Wanted is the biaxial strain in the (001) plane at which the in-plane stress of FeSe (Cmme) comes to 0.54 GPa, give or take 0.10 GPa. The answer comes from calculations with rVV10 in the unnamed code. Results can be obtained at -1.5, -0.75, +0.75 and +1.5 % only.

The search begins at −0.75 %, which gives −0.49 GPa. So far the value is too low. It is known that more stretching needs more tensile stress. This points to +1.5 % as the next setting. The result is 0.92 GPa. The linear estimate from the last two runs is about +0.89 %. The next run uses the nearest available setting, +0.75 %, and gives 0.47 GPa. This lies within the tolerance. The search ends after three runs.